The aim here is to find the biaxial strain in the (001) plane for which Ta (bcc) has a density of 16.59 g/cm³, to within 0.03 g/cm³. Calculations were carried out with GPAW at the PBE level. Runs are available at -2, -1, 0, +1 and +2 % and at no other settings.

The first run, at 0 %, gives 16.44 g/cm³. Given that stretching a crystal usually lowers its density, and that the value found so far is too low, the search continues at -1 %. The result there is 16.58 g/cm³. This lies within the tolerance, and the search ends here.